### Which pressure gives Ti2TaNbN4 (P2/m) the wanted volume per atom

The question here is which pressure brings the volume per atom of Ti2TaNbN4 (P2/m) to 10.047 Å³, within 0.020 Å³. I ran PBE in GPAW 26.7.0 to find it. The available runs cover 0, 4, 8 and 12 GPa and nothing in between.

At 0 GPa the result is 10.194 Å³. With the value too high, I used what is known from physics: pressure lowers the volume per atom. That pointed me to 8 GPa, and the run gave 9.936 Å³. By a linear estimate from the last two runs, the target lies near 4.6 GPa. I run the closest available setting, 4 GPa, and get 10.060 Å³. This result meets the target within the tolerance, and three runs were enough.